# Finding the pressure at which Al2Ga2InSb5 (Imm2) reaches a target lattice parameter a

I looked for the pressure that brings the lattice parameter a of Al2Ga2InSb5 (Imm2) to 4.42 Å, within 0.01 Å, using PBE+D3(BJ) in CP2K and trying one setting after another. I should add that I can only run the calculations at 0, 2, 4 and 6 GPa and at nothing in between.

To begin with I tried 6 GPa, which gave 4.27 Å. The value so far was too low, and since pressure usually shortens the lattice parameters, the next setting had to lie on the side that corrects this. I chose 4 GPa, which gave 4.31 Å.

From a linear estimate based on the last two runs, the target should lie near −1.5 GPa, so I went to the nearest available setting, 0 GPa, and got 4.41 Å. Since this lies within the tolerance, the search was complete after three runs.